**Matching the mean nearest-neighbour distance of MgZnTe2 (P3m1) to a goal through the biaxial strain in the (0001) plane**

At what biaxial strain in the (0001) plane does the mean nearest-neighbour distance of MgZnTe2 (P3m1) come to 2.706 Å, within 0.001 Å? Calculations with PBE in VASP 6.6.1 answer this. The available settings are limited to -1, 0, +1 and +2 %.

The first calculation is done at 0 %. It comes out at 2.716 Å. Our current value is too high, and stretching a crystal usually moves its atoms apart. The search therefore moves to -1 %, which gives 2.706 Å. That is within the tolerance, so the search ends here.